The question is at which shear strain between [0001] and [11-20] the mean nearest-neighbour distance of ScInBi2O6 (R3) reaches 2.1138 Å, within 0.0009 Å. This can be answered with calculations using r2SCAN in VASP. The set of settings is fixed at 0, +2.25, +4.5 and +6.75 %, and runs outside that set are not possible.

The first run, at 0 %, gives 2.1323 Å. The first run used a setting at one end of the range, and its value came out too high. That leaves only the settings on one side, so the next run uses +4.5 %. It gives 2.1206 Å. The linear estimate from the last two runs is about +7.1 %. The nearest setting I can use is +6.75 %, and it gives 2.1137 Å. That is within tolerance of the target, so the search stops here.

For reference, the table below lists every run from above in the order they were run.

```json
[
  {"strain (%)": 0, "mean nearest-neighbour distance (Å)": 2.1323},
  {"strain (%)": 4.5, "mean nearest-neighbour distance (Å)": 2.1206},
  {"strain (%)": 6.75, "mean nearest-neighbour distance (Å)": 2.1137}
]
```